Tuning the band gap of Ta2O5 (Pmmn) by strain along [100] under uniaxial stress

This search aimed to find the strain along [100] under uniaxial stress that brings the band gap of Ta2O5 (Pmmn) to 2.53 eV, within 0.01 eV. All runs used EV93 in VASP. Structure relaxation had been done in advance, with PBEsol. Calculations could be set up at -1, -0.5, 0, +0.5 and +1 % and at no other settings.

We started at 0 %, which gave 2.49 eV.

Too low. With only one point the direction was unclear, so we ran a second calculation at -1 %, which gave 2.53 eV.

This was within the tolerance, so the search ended after two runs.